The question is at which share of S replaced by Se the maximum zone-centre vibration frequency of Cu3AsS4 (P-43m) comes to 324.3 cm⁻¹ to within 4.0 cm⁻¹. It is answered by calculations with r2SCAN in the unnamed code. The available settings are limited to 0, 25, 50, 75 and 100 %, and each run uses one of these.

First setting: 100 %. Result: 213.9 cm⁻¹. Since the result at the extreme setting was already too low, the search continues on the one remaining side with 75 %, which gives 295.8 cm⁻¹. The step went in the right direction but not far enough, so the next run is at 50 %, further on. It gives 313.1 cm⁻¹. Estimate (straight line through the last two runs): about 34 %. Next run at 25 %, nearest available. Result: 316.5 cm⁻¹. Right direction, insufficient step. Next run at 0 %: 325.3 cm⁻¹. This is within the tolerance, and the search ends.